Goal: find among 10 yttrium-doped crystals a crystal whose change in volume per atom is -1.7 %, within 0.1 %. Each candidate was calculated separately with PBE in VASP 6.6.1. The table below lists the distance to the site's neighbours of each candidate, taken from earlier calculations.

| candidate | crystal structure | defect | mean distance to neighbours (Å) |
|---|---|---|---|
| Ca4AlBi | P4mm | Y-doped, cell of 24 atoms | 3.3711 |
| ZrTiO4 | I-4m2 | Y-doped, cell of 30 atoms | 2.2290 |
| Zr2HfTiO8 | I-42m | Y-doped, cell of 24 atoms | 2.2552 |
| Ba2TiNbO6 | P4/mmm | Y-doped, cell of 30 atoms | 2.8178 |
| ZrMo2 | cubic Laves | Y-doped, cell of 24 atoms | 3.2188 |
| HfSiC2 | R3m | Y-doped, +2.25% biaxial strain in the (0001) plane, cell of 28 atoms | 2.3075 |
| HfO2 | P4_2/nmc | Y-doped, +0.75% biaxial strain in the (001) plane, cell of 24 atoms | 2.2814 |
| Al2SiO5 | Pnma | Y-doped, cell of 32 atoms | 2.1960 |
| ScPt3 | Cu3Au type | Y-doped, cell of 32 atoms | 2.8876 |
| CaCuO2 | P4/mmm | Y-doped, cell of 32 atoms | 2.4302 |

Among yttrium-doped crystals, a larger distance to the site's neighbours had mostly gone with a smaller change in volume per atom in earlier results, and we chose candidates accordingly.

A first calculation for Y-doped Ba2TiNbO6 gave -0.8 %.

Too high. The next candidate, Y-doped ScPt3, had a larger distance to the site's neighbours of 2.8876 Å and came out at 1.1 %.

This went the wrong way for Y-doped ScPt3, contrary to the rule of thumb. Clearly the distance to the site's neighbours did not account for everything, and the search continued. Since the result was too high, we chose Y-doped Ca4AlBi, with a larger distance to the site's neighbours (3.3711 Å). Its result was -1.7 %.

This was the crystal we were looking for, so the search ended after three runs.